The task is to find the biaxial strain in the (0001) plane for which the mean nearest-neighbour distance of Zn3HgTe2Se2 (P3m1) equals 2.519 Å, allowing 0.002 Å. Runs are done with PET-OMAD-S in UPET. Only -3, -1.5, 0 and +1.5 % can be run, and nothing else is available.

First run at +1.5 %: 2.560 Å. As the value is too high and stretching a crystal usually moves its atoms apart, the search moves to −1.5 %. This gives 2.533 Å. From a linear estimate the target lies at about −3.1 %. The run at −3 %, as near as is available, gives 2.519 Å. That meets the target of 2.519 Å within tolerance. No further runs needed.

Summary of the runs above, earliest first.

```
strain (%)  mean nearest-neighbour distance (Å)
1.5                                       2.560
−1.5                                      2.533
−3                                        2.519
```